At which pressure does the shortest interatomic distance of CdSe (wurtzite) come to 2.501 Å, give or take 0.007 Å? We answer this with LDA runs in the unnamed plane-wave code. The available settings are limited to -2, -1, 0, 2.1 and 9 GPa, and the answer must be sought among these.

Run 1 at 0 GPa gives 2.600 Å. 2.1 GPa is the next setting to try, since the current value is too high and pressure usually brings the atoms closer together. It comes out at 2.572 Å.

From a straight line through the two latest results, the target should be near 7.4 GPa. At 9 GPa, the closest option, the result is 2.501 Å. That is within the tolerance, so the search stops here after three runs.